**Minimum direct gap of ZnSnAsP (I2_12_12_1) as a function of strain along [100] under uniaxial stress**

For ZnSnAsP (I2_12_12_1), the strain along [100] under uniaxial stress is sought at which the minimum direct gap equals 0.458 eV, within 0.009 eV. Calculations with OFR2, carried out in VASP 6.6.1, provide the answer. Before these calculations, the structures were relaxed with a different method, HSE06. Calculations can be performed only at the following settings: 0, +1.2, +2.4 and +3.6 %.

The initial run is made at 0 %. It gives 0.485 eV.

The first run used a setting at one end of the available range, and its result was too high. Only settings on one side therefore remain, and the next run uses +2.4 %, which gives 0.394 eV.

According to a straight line through the last two points, the target lies at about +0.7 %. Of the available settings, +1.2 % is nearest. It yields 0.440 eV.

No available setting meets the tolerance. The results for 0 % and +1.2 %, which are neighbours, enclose the target of 0.458 eV, and linear interpolation between them places it at about +0.7 %. The nearest result is that of +1.2 %, namely 0.440 eV.

The runs described above are listed below in the order in which they were carried out.

| strain (%) | minimum direct gap (eV) |
|---|---|
| 0 | 0.485 |
| 2.4 | 0.394 |
| 1.2 | 0.440 |